**Status of the search among films that contain zinc for a wanted surface energy**

I have 13 films that contain zinc to choose from, and I want one with a surface energy of 1.74 J/m² within 0.06 J/m². I compute the surface energy for one candidate at a time, with PBEsol in Quantum ESPRESSO.

Before choosing, I collected the mean nearest-neighbour distance of each candidate from earlier calculations, as shown in the following table.

```
candidate         crystal structure    film  mean nearest-neighbour distance (Å)
ScZnInO4(11-20)                 R3m   3.4 Å                                 1.96
ZnCd4Se2S3(100)                Imm2   6.2 Å                                 2.43
Mg2ZnCdO4(11-20)               R-3m   4.6 Å                                 2.07
ZnGeN2(100)                  Pna2_1  10.9 Å                                 1.85
Zn4HgS5(11-20)                  R3m   7.7 Å                                 2.29
MgZn5O6(10-10)                 P31m   4.9 Å                                 1.89
Zn3CdHgS5(11-20)                R3m   5.9 Å                                 2.31
Zn5Se2S3(11-20)                 R3m   5.8 Å                                 2.30
ZnSiN2(100)                  Pna2_1   5.2 Å                                 1.72
MgZnO2(110)                  P4/mmm   6.4 Å                                 2.11
ZnCdSe2(11-20)                  R3m   4.1 Å                                 2.42
ZnCdF4(100)                    Cmmm  13.9 Å                                 2.05
ZnBeO2(110)                   I-42d   9.0 Å                                 1.69
```

I used a trend from earlier results for films that contain zinc. Those with a larger mean nearest-neighbour distance mostly have a lower surface energy. The first calculation, for Zn4HgS5(11-20), gives 0.40 J/m². Since the result is too low, I moved to ZnSiN2(100), whose mean nearest-neighbour distance is smaller at 1.72 Å. The result is 1.84 J/m². Since the result is too high, I moved to ZnGeN2(100), whose mean nearest-neighbour distance is larger at 1.85 Å. The result is 1.75 J/m². This crystal is the one that matches the target of 1.74 J/m², so the search is complete.